## Candidates among vanadium-doped crystals with a prescribed substitution energy

Here the aim was a substitution energy of -0.48 eV, within 0.05 eV, among 12 vanadium-doped crystals. Each candidate was calculated in turn at the PBE level in GPAW 26.7.0.

For each candidate, the table below lists the change in volume per atom from earlier calculations.

| candidate | crystal structure | defect | change in volume (%) |
|---|---|---|---|
| Al4W | I4/m | V-doped, cell of 25 atoms | -0.169 |
| BaSrTi2O6 | P4mm | V-doped, cell of 30 atoms | -0.778 |
| MoP2 | P6_3/mmc | V-doped, cell of 24 atoms | -0.941 |
| Cr2MoSi6 | C222 | V-doped, cell of 36 atoms | -0.614 |
| WSBr | F-43m | V-doped, cell of 24 atoms | -0.090 |
| Si2Ge3SnN8 | Pm | V-doped, cell of 28 atoms | 0.742 |
| WMoSi2Ge2 | P4mm | V-doped, cell of 24 atoms | -0.556 |
| TaNbWP3 | P3m1 | V-doped, cell of 24 atoms | -1.153 |
| WSi2 | I4/mmm | V-doped, −2.4% biaxial strain in the (001) plane, cell of 27 atoms | -0.154 |
| TaSiGe | P3_212 | V-doped, cell of 27 atoms | -1.090 |
| WSiGe | I4mm | V-doped, cell of 27 atoms | -0.490 |
| GaF3 | R-3c | V-doped, cell of 32 atoms | 0.817 |

The choice of the next candidate was based on earlier results for vanadium-doped crystals, in which a larger change in volume per atom mostly accompanies a lower substitution energy.

For V-doped GaF3, the first candidate, the calculated substitution energy is -0.93 eV. Being too low, the value calls for a smaller change in volume per atom. For V-doped Si2Ge3SnN8, with 0.742 %, the result is -0.99 eV. Moving away from the target, the result of V-doped Si2Ge3SnN8 shows that the change in volume per atom is not the only relevant factor. We continued with further candidates. With the value below the target, we turned to V-doped WSBr, whose change in volume per atom is smaller at -0.090 %, giving -1.03 eV. Against the expected trend, V-doped WSBr moved the result further from the target. Since the change in volume per atom does not account for everything, we continued. With the value below the target, we turned to V-doped WMoSi2Ge2, whose change in volume per atom is smaller at -0.556 %, giving -0.50 eV. No other candidates were needed, because this crystal meets the target of -0.48 eV within the tolerance.